# Locating a required Young's modulus among crystals of space group P-6m2 that contain sulfur

The question is which of 17 crystals of space group P-6m2 that contain sulfur reaches a Young's modulus of 48.8 GPa to within 2.0 GPa. Candidates are calculated one after another with rVV10 in the unnamed code.

The mean nearest-neighbour distance of each candidate is known from earlier calculations and is listed below.

```json
[
  {"candidate": "VSbS4", "mean nearest-neighbour distance (Å)": 2.555},
  {"candidate": "HfMoS4", "mean nearest-neighbour distance (Å)": 2.511},
  {"candidate": "NbSbS4", "mean nearest-neighbour distance (Å)": 2.607},
  {"candidate": "WMoTe2S2", "mean nearest-neighbour distance (Å)": 2.608},
  {"candidate": "TaSbS4", "mean nearest-neighbour distance (Å)": 2.602},
  {"candidate": "TiMo3S8", "mean nearest-neighbour distance (Å)": 2.439},
  {"candidate": "WMoS4", "mean nearest-neighbour distance (Å)": 2.438},
  {"candidate": "GaTlSeS", "mean nearest-neighbour distance (Å)": 2.590},
  {"candidate": "NbFeS4", "mean nearest-neighbour distance (Å)": 2.406},
  {"candidate": "NbReMo2S8", "mean nearest-neighbour distance (Å)": 2.449},
  {"candidate": "NbVS4", "mean nearest-neighbour distance (Å)": 2.448},
  {"candidate": "TaWS4", "mean nearest-neighbour distance (Å)": 2.469},
  {"candidate": "TaNbS4", "mean nearest-neighbour distance (Å)": 2.502},
  {"candidate": "ZrWTe2S2", "mean nearest-neighbour distance (Å)": 2.726},
  {"candidate": "GaInSeS", "mean nearest-neighbour distance (Å)": 2.545},
  {"candidate": "NbWS4", "mean nearest-neighbour distance (Å)": 2.471},
  {"candidate": "NbMoS4", "mean nearest-neighbour distance (Å)": 2.470}
]
```

Within crystals of space group P-6m2 that contain sulfur, the mean nearest-neighbour distance and the Young's modulus have so far tended to move in opposite directions, those with a larger mean nearest-neighbour distance mostly having a lower Young's modulus. This informs the selection. First to be calculated is NbMoS4, with 72.6 GPa. Above target. Next: TaSbS4, larger mean nearest-neighbour distance (2.602 Å). Result: 49.1 GPa. This crystal is therefore the one sought, and no further candidates are examined.